Among 12 crystals of three elements, we search for one whose minimum direct gap equals 0.722 eV to within 0.100 eV. Each candidate is calculated in turn with PBE in SIESTA 5.4.2.

The formation energy of every candidate is already known from earlier calculations and is collected below.

<table>
<tr><th>candidate</th><th>structure</th><th>formation energy (eV/atom)</th></tr>
<tr><td>ScB3N4</td><td>P3m1</td><td>−0.986</td></tr>
<tr><td>Ga5SbP4</td><td>Imm2</td><td>−0.337</td></tr>
<tr><td>GeSe2O6</td><td>P2_1/c</td><td>−0.706</td></tr>
<tr><td>ScTaO4</td><td>P2_1</td><td>−3.209</td></tr>
<tr><td>Y2ZrO5</td><td>C2/c</td><td>−3.568</td></tr>
<tr><td>CdPtCl6</td><td>R-3</td><td>−0.845</td></tr>
<tr><td>Ge3PbTe4</td><td>Cmmm</td><td>−0.150</td></tr>
<tr><td>Li2MoO4</td><td>spinel</td><td>−2.219</td></tr>
<tr><td>LiGaO2</td><td>P3m1</td><td>−1.846</td></tr>
<tr><td>Y3InN4</td><td>C2/m</td><td>−1.448</td></tr>
<tr><td>CsAgCl2</td><td>Cmcm</td><td>−1.486</td></tr>
<tr><td>Zn3Te2Se</td><td>P6_3mc</td><td>−0.439</td></tr>
</table>

Within crystals of three elements, earlier results link a higher formation energy to a smaller minimum direct gap in most cases, which offers a guide for the search.

We begin with ScTaO4, for which the calculation gives 3.146 eV. Being above the target, this result leads us to Y3InN4, which has a higher formation energy of −1.448 eV/atom. The calculation returns 1.405 eV. Drawing a straight line through the two most recent results, the target corresponds to a formation energy of roughly −0.757 eV/atom. Of the candidates left, GeSe2O6 (−0.706 eV/atom) is nearest, and its result is 3.269 eV. The result for GeSe2O6 moved away from the target, against the rule of thumb, so the formation energy is evidently not all that matters. The search continues. As the value is too high, the next candidate should have a higher formation energy. For Ga5SbP4, with −0.337 eV/atom, the calculation gives 0.500 eV. Fitting a straight line to the last two results places the target at a formation energy of about −0.367 eV/atom. Among those left, Zn3Te2Se with −0.439 eV/atom comes closest, and the calculation returns 0.812 eV. The search thus ends with this crystal, which matches the target of 0.722 eV within the tolerance. In total it took five runs.